Tuning the density of Sc3AlInN5 (R3m) through the biaxial strain in the (10-10) plane

For Sc3AlInN5 (R3m), the aim is a density of 5.168 g/cm³, within 0.010 g/cm³, and the quantity to be varied is the biaxial strain in the (10-10) plane. The calculations were carried out at the PBEsol level in VASP. Calculations are, however, available only at -1.5, -0.75, 0, +0.75 and +1.5 %, so the answer must be drawn from these settings alone.

We begin at -1.5 %, which gives 5.391 g/cm³. Because stretching a crystal usually lowers its density, a value that is too high indicates which side of the range to explore. The next run, at -0.75 %, yields 5.335 g/cm³. Drawing a straight line through the two most recent results, one expects the target at roughly +1.49 %. At +1.5 %, the nearest available setting, the value is 5.169 g/cm³. This agrees with the target of 5.168 g/cm³ to within the tolerance, and the search ends after three runs.